Which of the crystals that contain boron has the wanted band gap

Which of 9 crystals that contain boron has a band gap of 2.1 eV, within 0.1 eV? The band gap is calculated with LDA in GPAW, one candidate at a time. These calculations start from structures relaxed with r2SCAN+D3(BJ).

The mean atomic mass of each candidate is known in advance, as the table shows:

| candidate | mean atomic mass (u) |
|---|---|
| ScB5N6 (P-62m) | 15.25 |
| AlBN2 (Pmm2) | 16.45 |
| AlB3N4 (Pmm2) | 14.43 |
| InB7P8 (Pmm2) | 27.39 |
| BS (R-3m) | 21.44 |
| InB3N4 (Imm2) | 25.41 |
| GaB5N6 (P-62m) | 17.32 |
| AlB7N8 (Fmm2) | 13.42 |
| B2PN (Amm2) | 16.65 |

In earlier results for crystals that contain boron, those with a higher mean atomic mass mostly had a smaller band gap. This rule shapes which candidate comes next.

1. The search opens with B2PN. Its band gap is 0.9 eV.
2. The result is too low. The next pick is AlB7N8, with a lower mean atomic mass of 13.42 u. It returns 3.5 eV.
3. Drawing a straight line through the last two results suggests a mean atomic mass of about 15.16 u. Next is ScB5N6, which comes nearest with 15.25 u. It returns 2.2 eV.

The result falls within the tolerance. This is the crystal the search set out to find.